The density of In5P3N2 (R3m) was to be brought to 5.562 g/cm³, within 0.010 g/cm³, by choice of the biaxial strain in the (11-20) plane. The runs used r2SCAN in the unnamed plane-wave code. No runs were possible between or beyond the listed settings, which were -3, -2, -1 and 0 %.

A first run at −2 % gave 5.505 g/cm³. Because stretching a crystal usually lowers its density and the value so far was too low, the setting −3 % was tried next. It gave 5.569 g/cm³. With this the target was reached within the tolerance. The search took two runs in total. Interpolating between the runs gave about −2.89 % for exactly 5.562 g/cm³.